Determination of the biaxial strain in the (0001) plane at which TaWS4 (P-6m2) attains a prescribed in-plane stress

For TaWS4 (P-6m2), the biaxial strain in the (0001) plane is sought at which the in-plane stress equals 1.50 GPa within a tolerance of 0.30 GPa. The calculations are done with PBE+D3(BJ) in GPAW. Calculations can be carried out only at the following settings: -1, -0.5, +0.5 and +1 %.

At +1 %, the first calculation yields 2.89 GPa. The result so far is too high, and since more stretching needs more tensile stress, the setting +0.5 % is the appropriate next step. It gives 1.55 GPa. The target is thus met within the tolerance, and the search concludes after two runs.